# Crystals that contain indium screened for bulk modulus

The task is to find which of 12 crystals that contain indium has a bulk modulus of 197.9 GPa, within 5.0 GPa. The bulk modulus is calculated for one candidate at a time with PBE in VASP 6.6.1. Values of formation energy for each candidate, from earlier calculations, are listed below.

```
candidate	formation energy (eV/atom)
In2SbN (P3m1)	0.3267
Ga2InAs2P (Imm2)	-0.3165
Al2GaInN4 (P-4m2)	-0.7435
In6Sb5P (P-3m1)	0.0265
YInPd (half-Heusler)	-0.6548
AlInAs2 (P3m1)	-0.3300
Ga3InAs4 (P-43m)	-0.3050
InP (rock salt)	0.0086
InP (R-3m)	-0.1333
InNi4Sb (P-6m2)	-0.0959
Al2Ga3InP6 (P3m1)	-0.4397
Sc4AlInN6 (C2/m)	-1.3529
```

The selection uses a trend from earlier results for crystals that contain indium: where the formation energy is higher, the bulk modulus is mostly lower.

1. The search starts with InP (rock salt), which gives 74.8 GPa.
2. Too low. Moving to a lower formation energy, the next run is Al2GaInN4 (formation energy -0.7435 eV/atom), with a result of 167.9 GPa.
3. The result falls short of the target. The next candidate has a lower formation energy: Sc4AlInN6 (-1.3529 eV/atom), which gives 195.9 GPa.

This crystal is the one sought, and the search ends.